Using VASP with PBE, we search for the strain along [001] under uniaxial stress at which Fe3C (Pnma) reaches a mean nearest-neighbour distance of 1.9715 Å, within 0.0010 Å. Calculations are available only at the following settings: -2, -1, 0, +1 and +2 %.

At 0 %, the first calculation gives 1.9770 Å.

The value so far is too high. Since stretching a crystal usually moves its atoms apart, the next setting should lie on the side this indicates, so we try -1 %. It gives 1.9722 Å.

That is close enough to 1.9715 Å, and the search stops after two runs.